The question addressed is at which strain along [010] under uniaxial stress the uniaxial stress of FeTe2 (Pnnm) comes to −2.2 GPa, within 0.4 GPa. It is answered with PBE calculations in the unnamed plane-wave code. Runs are restricted to -2, -1, +1 and +2 %.

The initial calculation is performed at −2 % and yields −4.5 GPa. Because more stretching needs more tensile stress, and the value so far is too low, the search was moved to −1 %. A value of −2.2 GPa was found. The tolerance is met, and the search is concluded after two runs.